Which of 12 point defects in crystals that contain tellurium comes to a defect formation energy of 1.0 eV, within 0.1 eV, was determined through successive PET-OMAD-S calculations in UPET 0.3.1, one candidate per run.

Earlier calculations give the maximum shift of a host atom for each candidate, as shown below.

| candidate | crystal structure | defect | max. shift of a host atom (Å) |
|---|---|---|---|
| Ge6TeSe5 | Cm | Ge vacancy (site 3 of 4), cell of 35 atoms | 0.28 |
| Hg2TeSe | P3m1 | Hg-on-Te antisite, cell of 36 atoms | 0.30 |
| WTeSe | – | Te-on-Se antisite, sheet, cell of 36 atoms | 0.07 |
| SnPb4TeS4 | Cm | Pb vacancy (site 1 of 4), cell of 29 atoms | 0.14 |
| Cd3TeSe2 | Cmc2_1 | Te vacancy, cell of 35 atoms | 1.07 |
| Zn6TeSeS4 | P3m1 | S vacancy (site 2 of 4), cell of 35 atoms | 0.76 |
| Bi5SbTe9 | – | Te vacancy (site 5 of 9), sheet, cell of 29 atoms | 0.14 |
| ZnTe | wurtzite | Te vacancy, cell of 35 atoms | 1.05 |
| HgZnTe2 | P-4m2 | Zn vacancy, cell of 31 atoms | 0.26 |
| ZnHgTeS | P3m1 | Te vacancy, cell of 35 atoms | 2.88 |
| Ge4TeSe3 | R3m | Ge vacancy (3-fold site), cell of 31 atoms | 0.13 |
| Cd6TeSe2S3 | Cm | S-on-Se antisite (site 2 of 2), cell of 36 atoms | 0.09 |

Among point defects in crystals that contain tellurium, a larger maximum shift of a host atom has in earlier results mostly gone with a higher defect formation energy, which served as a guide in choosing the next candidate. The initial candidate, the S-on-Se antisite in Cd6TeSe2S3, has a calculated defect formation energy of −0.1 eV. This is too low, so a crystal with a larger maximum shift of a host atom is taken next: the Te vacancy in ZnTe, with a maximum shift of a host atom of 1.05 Å. It gives 2.3 eV. From the last two results, a linear estimate points to a maximum shift of a host atom of about 0.53 Å. Among the crystals not yet calculated, the S vacancy in Zn6TeSeS4 lies nearest, at 0.76 Å, and gives 3.7 eV. Against the general tendency, the S vacancy in Zn6TeSeS4 lies further from the target, indicating that other factors besides the maximum shift of a host atom play a part. Since the value exceeds the target, the next candidate is the Ge vacancy in Ge4TeSe3, whose maximum shift of a host atom is smaller at 0.13 Å. Its result is 0.1 eV. Drawing a straight line through the last two points suggests a maximum shift of a host atom of roughly 0.29 Å, and the Ge vacancy in Ge6TeSe5, at 0.28 Å, is the closest candidate left. Its value is 0.3 eV. The result lies below the target, and the search moves to a larger maximum shift of a host atom. For the Hg-on-Te antisite in Hg2TeSe (0.30 Å) the calculation yields 1.0 eV. This crystal is therefore the one that was sought, and the search ended there.